### Finding the right minimum direct gap among crystals of space group Cm

Looking for a minimum direct gap of 1.2 eV within 0.1 eV among 10 crystals of space group Cm, calculating one candidate at a time with r2SCAN in VASP. Before these calculations, all structures had been relaxed with PBE+D3(BJ). Here is the mean atomic mass for every candidate, known before the search:

<table>
<tr><th>candidate</th><th>mean atomic mass (u)</th></tr>
<tr><td>In3Se2S</td><td>89.08</td></tr>
<tr><td>Zr2Hf2Se3S5</td><td>78.05</td></tr>
<tr><td>GaInTeSe</td><td>97.78</td></tr>
<tr><td>AlGaIn4Se3S3</td><td>74.09</td></tr>
<tr><td>AlCuI3Br</td><td>91.86</td></tr>
<tr><td>W2SeS3</td><td>90.47</td></tr>
<tr><td>In2TeSe</td><td>109.05</td></tr>
<tr><td>Sb4Te3S3</td><td>96.60</td></tr>
<tr><td>ZrSnSe3S</td><td>79.82</td></tr>
<tr><td>Sb2Te2Se</td><td>115.54</td></tr>
</table>

Earlier results for crystals of space group Cm show that those with a higher mean atomic mass mostly have a smaller minimum direct gap, which helps pick the next candidate.

1. The first run is Sb2Te2Se, giving 0.2 eV.
2. Too low, so we chose W2SeS3, with a lower mean atomic mass of 90.47 u. It gives 1.7 eV.
3. Going by a linear estimate, the target sits at a mean atomic mass of about 98.83 u. We ran GaInTeSe (97.78 u), the closest left, and got 0.5 eV.
4. The linear estimate points to a mean atomic mass of about 93.52 u. Closest among the rest is AlCuI3Br, with 91.86 u. Result: 1.2 eV.

So this crystal is the one the search was after. Done after four runs.